## The volume per atom of Ti4W5 (P-3m1) as a function of biaxial strain in the (10-10) plane: locating the target

The question for Ti4W5 (P-3m1) is at which biaxial strain in the (10-10) plane its volume per atom reaches 15.32 Å³, within 0.03 Å³. We are answering it with PBEsol calculations in the unnamed plane-wave code. Only -2, -1, 0, +1 and +2 % are open to us as settings for the runs.

At 0 %, the starting point, the result is 15.60 Å³. Our current value is too high, and stretching a crystal usually gives it more volume. That tells us which side to search, so the next setting was −2 %, giving 15.33 Å³. This is close enough to the target of 15.32 Å³, and we stop after two runs.